The question is at which share of As replaced by P the density of Al2InAs3 (P3m1) reaches 3.62 g/cm³, within 0.07 g/cm³. I answered it with PET-OMat-S calculations in UPET 0.3.1. Runs are only possible at 0, 33.3, 50, 83.3 and 100 %, so I'll stick to those.

First I tried 33.3 %. That gives 3.96 g/cm³. That is too high, and one run doesn't tell me which way to go, so I made a second run at 0 %. It gives 4.28 g/cm³. Linearly, the last two runs point to about 69 %. I used 83.3 %, the nearest available setting, which comes out at 3.41 g/cm³. A straight line through the last two runs reaches the target at about 63 %. The nearest setting I can use is 50 %, which gives 3.78 g/cm³. Neither 50 % nor 83.3 % is within the tolerance, although 3.62 g/cm³ lies between their results and there is no setting in between. 50 % is the closest, giving 3.78 g/cm³. Linear interpolation gives about 64 % for the target.

I've put every run from above into the table below, in chronological order.

| share replaced (%) | density (g/cm³) |
|---|---|
| 33.3 | 3.96 |
| 0 | 4.28 |
| 83.3 | 3.41 |
| 50 | 3.78 |